SCAN calculations in GPAW 26.7.0 locate the shear strain between [11-20] and [0001] that gives BN (P6_3/mmc) a minimum direct gap of 5.082 eV, within 0.010 eV. We relax all structures with r2SCAN+rVV10 before these calculations. The available runs cover 0, +1.2, +2.4 and +3.6 % and no settings in between.

Starting at +3.6 %, the result is 5.048 eV.

The first run takes the outermost setting and undershoots the target. With settings available on one side only, +2.4 % comes next and produces 5.114 eV. The available settings do not include one that hits the target. Settings +2.4 % and +3.6 % are adjacent and their results enclose 5.082 eV, but both miss the tolerance. Setting +2.4 % gives the closer value, 5.114 eV. A straight line through the two results crosses the target at about +3.0 %.